Finding the pressure that gives CdGeO3 (R-3c) a chosen minimum direct gap

In this part I wanted to find out at which pressure the minimum direct gap of CdGeO3 (R-3c) reaches 1.511 eV, within 0.040 eV. To answer this I ran calculations with PBEsol in VASP. I could only run the calculations at 0, 5, 10 and 20 GPa.

My first run, at 0 GPa, gave 1.082 eV. Since I had started at one end of the range and the result was too low, I could only move in one direction. I chose 5 GPa next, and it gave 1.317 eV. I drew a straight line through my last two results, which crosses the target near 9.1 GPa. The nearest setting available was 10 GPa, giving 1.536 eV. Because this result is within the tolerance of the target, I did not need any further runs.